Calculations with rev-vdW-DF2 in VASP 6.6.1 are used to find at which biaxial strain in the (0001) plane the mean nearest-neighbour distance of CrMoSe2S2 (P3m1) equals 2.390 Å, within 0.002 Å. Calculations are available only at -2.4, -1.2, 0, +1.2 and +2.4 %.

The calculation at 0 %, the first in the series, gives 2.399 Å.

The value found up to this point is too high. Stretching a crystal usually moves its atoms apart, so the search moves to -2.4 %, where the result is 2.382 Å.

By a linear estimate from the last two runs, the target lies at about -1.3 %. The closest setting that can be used is -1.2 %, and it gives 2.390 Å.

That is close enough to the target of 2.390 Å, and the search stops here.

For reference, the runs are summarized below in the order in which they were performed.

| strain (%) | mean nearest-neighbour distance (Å) |
|---|---|
| 0 | 2.399 |
| -2.4 | 2.382 |
| -1.2 | 2.390 |